### Dependence of the minimum direct gap of Cd2SeS (P3m1) on biaxial strain in the (0001) plane

The aim is to find the biaxial strain in the (0001) plane at which the minimum direct gap of Cd2SeS (P3m1) reaches 1.41 eV, within 0.01 eV. This is determined by calculations with LAK in VASP. The crystal structures were relaxed beforehand with PBEsol, a different method from the one used for these values. Runs are restricted to the settings -4.5, -3, -1.5 and 0 %.

The search begins at 0 %, where the result is 1.62 eV. At the limit of the range the value obtained was higher than required. The search therefore moves inward to -3 %, for which the calculation gives 1.52 eV.

The change was in the right direction but insufficient. Continuing to -4.5 % gives 1.42 eV. As this is within the tolerance of the target value, no further runs were made. The search required three runs.